In this example we search 14 crystals that contain lanthanum for one with an elastic constant C11 of 153.46 GPa, within 9.00 GPa. Each candidate's elastic constant C11 is calculated in turn with SevenNet-l3i5 in SevenNet 0.13.0.

Earlier calculations give the formation energy for every candidate, as shown here.

```
candidate   structure  formation energy (eV/atom)
La3ScO6            R3                       −3.41
LaZn2B         P6_222                       −0.14
RbLaHf2S6      P4/mmm                       −1.62
La2In8Co       P4/mmm                       −0.38
LaZnSbO        P4/nmm                       −1.77
La2HS2F         P-6m2                       −2.35
LaTa2AgO7      P4/mmm                       −2.56
La2MnFeSi2      P-4m2                       −0.56
LaAl2Pb2        P-3m1                       −0.10
LaTa2TlO7      P4/mmm                       −2.76
LaAl2BiO6       Fm-3m                       −2.66
LaMg7          P4/mmm                       −0.02
LaTaSi2O8       I-4m2                       −2.84
RbLaZr2S6      P4/mmm                       −1.57
```

Earlier results for crystals that contain lanthanum show that those with a higher formation energy mostly have a lower elastic constant C11. We use this to guide our choice.

Our first calculation is for LaZnSbO, and it gives 100.68 GPa. Since the value is too low, we look for a lower formation energy. LaAl2BiO6 has −2.66 eV/atom, and its result is 293.23 GPa. A linear estimate from the last two results suggests a formation energy of about −2.01 eV/atom. Among those left, La2HS2F is nearest at −2.35 eV/atom. Its result is 158.08 GPa. That is close enough to the target of 153.46 GPa, so the search ends with this crystal.